Find the pressure for which the mean nearest-neighbour distance of CdSnSeS (P4/mmm) equals 2.8567 Å, within 0.0030 Å. The calculations use SevenNet-0 and run in SevenNet 0.13.0. Only the following settings can be computed: 0, 1, 2, 3 and 4 GPa.

The first setting is 1 GPa. The value there is 2.8487 Å. The value so far is too low. We know that pressure usually brings the atoms closer together. So the next setting is 0 GPa, on the side this points to. It gives 2.8631 Å. Compare the neighbouring settings 0 GPa and 1 GPa. One result lies above 2.8567 Å and one below. Neither is within the tolerance, so no setting fits. The nearer result belongs to 0 GPa: 2.8631 Å. A straight line between them meets the target at about 0.4 GPa.